This entry follows a search through 10 films with (001) faces for an electron affinity of 1.24 eV, within 0.10 eV. Each candidate is calculated in turn with HSE06, using VASP 6.6.1. These calculations start from structures that were relaxed with PBEsol beforehand.

The table below lists the band gap of each candidate, as found in earlier calculations.

```
candidate       crystal structure                     film  band gap (eV)
Na2AgCl3(001)                   –   8 Å, Na at the surface          3.515
LaTaO4(001)                P2_1/c                   11.5 Å          5.420
PbS(001)                rock salt                   14.8 Å          1.239
InCl(001)                       –   9 Å, In at the surface          2.278
Rb2CaH3Cl(001)                  –  15 Å, Cl at the surface          4.767
TiGe2O6(001)                   C2                    5.8 Å          4.200
Zr3Se2O4(001)                   –   8 Å, Se at the surface          1.616
KSbO2(001)                   C2/c                   11.5 Å          2.864
CdSb(001)                    Pbca                   17.1 Å          1.000
Mg3Ge2O5(001)                   –  10 Å, Ge at the surface          2.707
```

In earlier results for films with (001) faces, the ones with a larger band gap have mostly had a smaller electron affinity. We use this to pick the next candidate.

First up is TiGe2O6(001). Its electron affinity comes out at 4.09 eV. Too high. We move to a larger band gap and try LaTaO4(001) (5.420 eV), which gives 1.25 eV. LaTaO4(001) comes out at 1.25 eV, close enough to 1.24 eV. In all, the search needed two runs.